The biaxial strain in the (0001) plane is sought at which CdGeP2 (R3m) has a volume per atom of 23.18 Å³, within 0.09 Å³, using calculations with PBEsol in GPAW 26.7.0. No settings other than -3, -1.5, 0, +1.5 and +3 % were accessible to the calculations.

A first calculation at 0 % gives 22.76 Å³. Since stretching a crystal usually gives it more volume and the present value is too low, +3 % is the natural next setting. It yields 23.68 Å³. By a linear estimate from the last two runs, the target lies at about +1.4 %. The nearest setting, +1.5 %, yields 23.21 Å³. The search thus ends after three runs, the target of 23.18 Å³ being met within the tolerance.